Calculations with UPET 0.3.1 at the PET-MAD-S 1.6 level are employed to determine the biaxial strain in the (0001) plane at which the mean nearest-neighbour distance of MgSiAsP (R3m) equals 2.3302 Å within 0.0020 Å. In practice this question can only be addressed at -3, -1.5, 0, +1.5 and +3 %, since these are the only settings at which runs are possible.

The opening run is made at 0 % and returns 2.3433 Å.

The result so far was too high, and since stretching a crystal usually moves its atoms apart, the next run used -1.5 %, which gave 2.3314 Å.

This value is within the tolerance of the target, so no further runs were needed, and the search was complete after two runs.